Target: a change in volume per atom of 1.57 %, within 0.08 %, among 9 cadmium-doped crystals. Each candidate is calculated in turn with PET-OMat-S+D3(BJ) in UPET 0.3.1. Earlier calculations give the following values of distance to the site's neighbours for the candidates.

| candidate | crystal structure | defect | mean distance to neighbours (Å) |
|---|---|---|---|
| AlGa3P4 | P-43m | Cd-doped, cell of 32 atoms | 2.4990 |
| Zn2In2S5 | R3m | Cd-doped, cell of 36 atoms | 2.5119 |
| AlGaSbAs | Pmm2 | Cd-doped, cell of 32 atoms | 2.6916 |
| GaAgO2 | Pna2_1 | Cd-doped, cell of 32 atoms | 2.1845 |
| InTe | P6_3/mmc | Cd-doped, −1.2% biaxial strain in the (0001) plane, cell of 32 atoms | 2.8063 |
| GaIn2AsP2 | Cm | Cd-doped, cell of 36 atoms | 2.5594 |
| Ge | diamond | Cd-doped, cell of 32 atoms | 2.5843 |
| Ga3InTeSe3 | P3m1 | Cd-doped, cell of 32 atoms | 2.7625 |
| InSe | P-6m2 | Cd-doped, cell of 32 atoms | 2.6899 |

Earlier results for cadmium-doped crystals show that those with a larger distance to the site's neighbours mostly have a smaller change in volume per atom. This was used to guide the choice.

The search starts with Cd-doped Ga3InTeSe3, for which a change in volume per atom of -0.81 % is obtained. To bring the result up, Cd-doped GaAgO2 is calculated next, with a smaller distance to the site's neighbours of 2.1845 Å. It gives 1.60 %. The target of 1.57 % is met by this crystal. The search is complete after two runs.